Target: a mean nearest-neighbour distance of 2.85 Å for BiSb3Te2Se4 (single layer), within 0.01 Å. The setting varied is share of Se replaced by S, and the mean nearest-neighbour distance is calculated with PET-OMat-S using UPET. Only the following settings can be checked: 0, 25, 50, 75 and 100 %.

Run 1 was made at 75 % and gave 2.73 Å. Too low. With only one point the direction is unclear, so 25 % was tried next, giving 2.85 Å. This lies within tolerance of the target of 2.85 Å, and the search ends after two runs.